Which crystal to pick among crystals of space group I4_1/a for a target entropy at 298 K

Which of 9 crystals of space group I4_1/a has an entropy at 298 K of 23.20 J/(K·mol of atoms), within 0.50 J/(K·mol of atoms)? The entropy at 298 K was calculated with PET-OMAD-S in UPET, one candidate at a time. Previous calculations already provide the volume per atom for all candidates. They are collected in the table.

```
candidate  volume per atom (Å³)
CaMoO4                    12.76
ZrSiO4                     9.77
SrMoO4                    14.36
SnSiO4                     9.76
BiVO4                     12.57
MoPbO4                    14.73
BiPO4                     11.71
WPbO4                     14.85
KTcO4                     16.85
```

Among crystals of space group I4_1/a, a larger volume per atom has mostly gone with a higher entropy at 298 K in earlier results, and the search uses this.

A first calculation for MoPbO4 yields an entropy at 298 K of 27.15 J/(K·mol of atoms). Above the target, so the search turns to a smaller volume per atom. For CaMoO4, with a volume per atom of 12.76 Å³, the result is 20.82 J/(K·mol of atoms). The value falls short, which points to a crystal with a larger volume per atom. Next is SrMoO4 (14.36 Å³), giving 23.01 J/(K·mol of atoms). The calculation for SrMoO4 gives 23.01 J/(K·mol of atoms), which meets the target of 23.20 J/(K·mol of atoms). In total the search used three runs.